Using PBEsol in VASP, I search for the pressure at which the density of FePd (P4/mmm) equals 10.23 g/cm³, within 0.02 g/cm³. For this question, I am limited to 0, 2.5, 5, 7.5 and 10 GPa.

I start with a run at 2.5 GPa and obtain 10.37 g/cm³. My result is too high at this point. Since pressure raises the density, the next setting should be 0 GPa. It gives 10.24 g/cm³. That meets the tolerance, and the search is complete.